The aim here is to find the pressure at which the mean nearest-neighbour distance of GaCd4CuO6 (P2/m) reaches 2.1674 Å within 0.0020 Å, using PBEsol calculations in VASP 6.6.1. Runs are available at 0, 1.5, 3, 4.5 and 6 GPa and at no other settings, which means the setting in question can only be one of these.

A first calculation at 4.5 GPa yields 2.1563 Å. Being too low, this value calls for a second run to settle the direction, made at 3 GPa and giving 2.1482 Å. A straight line through the last two runs reaches the target at about 6.6 GPa, so the nearest available setting, 6 GPa, is taken next and gives 2.1682 Å. That is close enough to 2.1674 Å to fall within the tolerance, and no further runs were needed.